Substitution energy among germanium-doped crystals that contain palladium

Which of 8 germanium-doped crystals that contain palladium has a substitution energy of −0.202 eV, within 0.020 eV? The substitution energy is calculated for one candidate at a time, with MACE-MPA-0 in MACE.

We already have the distance to the site's neighbours of each candidate from earlier calculations. They are listed below.

```
candidate  crystal structure                      defect  mean distance to neighbours (Å)
Li2AlPd                F-43m  Ge-doped, cell of 32 atoms                           2.6080
AlPd               CsCl type  Ge-doped, cell of 32 atoms                           2.6974
Pd5SnP                P4/mmm  Ge-doped, cell of 28 atoms                           2.8311
CaPd2Si2              I4/mmm  Ge-doped, cell of 25 atoms                           2.5293
LiGa2Pd              Heusler  Ge-doped, cell of 32 atoms                           2.6923
PdPtSi2                 P4mm  Ge-doped, cell of 32 atoms                           2.5783
HfPdSi                  Pnma  Ge-doped, cell of 24 atoms                           2.7036
PdRuSi4                 R-3m  Ge-doped, cell of 24 atoms                           2.7525
```

The rule for germanium-doped crystals that contain palladium is simple. A larger distance to the site's neighbours mostly comes with a higher substitution energy. So distance to the site's neighbours guides the search.

Ge-doped Pd5SnP is calculated first. Its substitution energy is 0.621 eV.

Too high. Next is Ge-doped Li2AlPd, whose distance to the site's neighbours is smaller (2.6080 Å). The result is −0.193 eV.

The result meets −0.202 eV. This is the crystal we sought, found after two runs.